Which of 9 crystals that contain germanium has a mean nearest-neighbour distance of 2.48 Å, within 0.03 Å? Candidates were calculated one at a time using PBEsol in VASP 6.6.1. Known values of the mean atomic mass for the candidates are tabulated below.

```
candidate,mean atomic mass (u)
Fe2GeN4 (spinel),34.3
CdGeO3 (R-3c),46.6
GeC (zinc blende),42.3
Gd2SiGe (Amm2),103.8
TaWGe (P4/nmm),145.8
Ge3SnTe2Se2 (Pmmm),93.7
Ni2Pt2Si3Ge (Pm),83.1
Ti2Ni2SiGe (P-4m2),52.3
TiGeO4 (P-42_1m),30.7
```

For crystals that contain germanium, earlier results indicated that the mean nearest-neighbour distance was mostly larger where the mean atomic mass was higher. The search made use of this.

The search started with TiGeO4, which gave 1.91 Å.

To bring the value up, a higher mean atomic mass was needed. Ni2Pt2Si3Ge, at 83.1 u, was calculated and returned 2.37 Å.

By linear estimate, the target corresponded to a mean atomic mass of about 95.6 u. Ge3SnTe2Se2 was the closest remaining match at 93.7 u and gave 2.89 Å.

The search was closed after three runs with no crystal found. The guiding rule and the results placed the required mean atomic mass between 83.1 u and 93.7 u. No remaining candidate had a mean atomic mass in that interval. The nearest value recorded was 2.37 Å, for Ni2Pt2Si3Ge.